Finding the pressure that gives Na2YAuCl6 (Fm-3m) a chosen lattice parameter a

In this search, the setting that changes is the pressure, and the goal is a lattice parameter a of 10.37 Å for Na2YAuCl6 (Fm-3m), within 0.03 Å. All runs use PET-OMat-S in UPET. It helps to keep in mind that the calculations cover just 0, 2, 4 and 6 GPa, and nothing beyond these settings.

We begin at 0 GPa, which gives 10.65 Å. The value so far is too high. Since pressure usually shortens the lattice parameters, the next setting to try is 2 GPa, on the side this points to. It gives 10.43 Å. The result has moved toward the target but has not reached it, so we continue to 6 GPa and get 10.13 Å. With the target caught between 2 GPa and 6 GPa, a run at 4 GPa comes next. The result is 10.26 Å. Two adjacent settings, 2 GPa and 4 GPa, produce results on opposite sides of 10.37 Å, but both are too far from it to count. The search therefore finds no suitable setting. The closest result belongs to 2 GPa, at 10.43 Å, and linear interpolation between the two puts the target near 2.7 GPa.